Goal: a maximum zone-centre phonon frequency without LO shift of 257.93 cm⁻¹, within 30.00 cm⁻¹, among 12 crystals of space group P-4m2. The maximum zone-centre phonon frequency without LO shift comes from PET-OMat-S calculations in UPET, one candidate at a time. Earlier calculations already give the bulk modulus for every candidate. These values are collected in the following table.

```
candidate      bulk modulus (GPa)
KLiSnN2                     52.05
ScTaFe3Pt3                 118.34
Na2MnCoAs2                  40.83
NiPd2PtSi2                 168.89
YGaN2                      119.51
Zn3CdO4                    117.73
MnAl2ReSi2                 140.51
Al3Sb2As                    53.93
Ti3C2F                     139.92
AlInB2N4                   224.34
Hf4Ti2SiGeO16              203.20
GaInP2                      67.05
```

The choice is guided by earlier results for crystals of space group P-4m2. In these, crystals with a higher bulk modulus mostly also have a higher maximum zone-centre phonon frequency without LO shift.

1. I start with GaInP2, which gives 324.78 cm⁻¹.
2. Since the value is too high, a lower bulk modulus is needed. Al3Sb2As has 53.93 GPa and gives 344.86 cm⁻¹.
3. The result for Al3Sb2As goes against the guide, so bulk modulus cannot be the only factor. The search continues from here. Since the value is too high, a lower bulk modulus is needed. Na2MnCoAs2 has 40.83 GPa and gives 263.18 cm⁻¹.

With this, the crystal that meets the target of 257.93 cm⁻¹ is found, and the search ends.